# Searching films that contain nitrogen for a chosen electron affinity

In this example, the question is which of 9 films that contain nitrogen has an electron affinity of 2.118 eV, within 0.060 eV. We calculate the electron affinity for one candidate at a time, using revTPSS in VASP. One detail to keep in mind is that the crystal structures were relaxed with r2SCAN before these calculations were made. Since the band gap of each candidate was calculated earlier, we can list it right away:

```
candidate	crystal structure	film	band gap (eV)
KNO3(11-20)	R3m	11.0 Å	3.328
ScAl2InN4(11-20)	P3m1	8.3 Å	1.540
Sc3AlInN5(010)	Imm2	6.7 Å	0.959
Si3As3N(0001)	P6_3/m	9.6 Å	1.228
YScInN3(110)	I4mm	9.4 Å	0.942
LiSi2N3(110)	Cmc2_1	9.2 Å	3.762
NaNO2(110)	Imm2	14.8 Å	2.689
CsCSN(100)	Pnma	7.9 Å	4.423
AlN(10-10)	wurtzite	13.5 Å	2.878
```

Here a trend helps: among films that contain nitrogen, a larger band gap mostly goes with a smaller electron affinity, according to earlier results. This guides which candidate to try next. Starting with ScAl2InN4(11-20), the calculation yields 3.144 eV. That is too high, so next is a crystal with a larger band gap: KNO3(11-20), at 3.328 eV. It gives 2.748 eV. The value lies above the target. A crystal with a larger band gap is therefore next: CsCSN(100), whose band gap is 4.423 eV. It gives 1.068 eV. From the last two results, a linear estimate points to a band gap of roughly 3.739 eV. We try LiSi2N3(110), whose band gap of 3.762 eV is nearest, and obtain 1.657 eV. After four runs, it is time to take stock. The rule behind the search, together with the results we have, places the wanted band gap between 3.328 eV and 3.762 eV. No candidate that is still untried lies in that range. Of everything computed, LiSi2N3(110) came nearest, at 1.657 eV.